There are 14 crystals that contain manganese to choose from, and the aim is a density of 8.13 g/cm³, within 0.20 g/cm³. Each candidate's density is computed separately at the SevenNet-0 level in SevenNet. Each candidate's mean atomic mass is known from the outset and appears in the table that follows.

| candidate | mean atomic mass (u) |
|---|---|
| Mn5Pd3Pt2 (P2/m) | 98.41 |
| Li4MnF7 (F-43m) | 17.97 |
| Mn6InSnC2 (P4/mmm) | 58.72 |
| LaMnCrIr2As12 (P-1) | 89.96 |
| MnF2 (rutile) | 30.98 |
| ErMn2AlAs (I4mm) | 75.81 |
| Zr2NbMn8Al (P3m1) | 61.82 |
| MnCu4HgGe2Te8 (Amm2) | 104.74 |
| Mn2O3 (Ia-3) | 31.57 |
| LuMnAg2O4 (C2/m) | 63.71 |
| MnFe2Ge (R-3m) | 59.81 |
| KMnS2 (C2/c) | 39.54 |
| MnCdSeS (Cm) | 69.59 |
| SrMnAuAs2 (I-4m2) | 97.87 |

Among crystals that contain manganese, a higher mean atomic mass has generally gone together with a higher density in earlier results. The search makes use of this.

First in line is KMnS2, with a calculated density of 2.63 g/cm³. The next candidate, Mn5Pd3Pt2, has a higher mean atomic mass, namely 98.41 u, since the last result was too low. Its value is 10.73 g/cm³. A linear estimate places the target at a mean atomic mass of about 79.51 u, and the remaining candidate nearest to it is ErMn2AlAs, whose mean atomic mass is 75.81 u. Its result is 7.62 g/cm³. The value lies below the target, and LaMnCrIr2As12, whose mean atomic mass of 89.96 u is higher, is tried next. The result is 8.05 g/cm³. The result agrees with the target of 8.13 g/cm³ to within the tolerance, so this crystal is the one required.